The aim is to find the biaxial strain in the (0001) plane at which NiRu (R-3m) has a density of 10.680 g/cm³ to within 0.040 g/cm³, using PBEsol in VASP 6.6.1. The settings open to us are limited to 0, +1.2, +2.4 and +3.6 %.

Starting at 0 %, we obtain 10.967 g/cm³. The current value is too high. As stretching a crystal usually lowers its density, +2.4 % is the sensible next step, and it gives 10.601 g/cm³.

The target is enclosed by 0 % and +2.4 %. A run at +1.2 %, between them, yields 10.782 g/cm³. The search ends without a match. The results for +1.2 % and +2.4 %, which are neighbours, bracket 10.680 g/cm³, yet both fall outside the tolerance. +2.4 % comes closest with 10.601 g/cm³. Linear interpolation puts the target at about +1.9 %.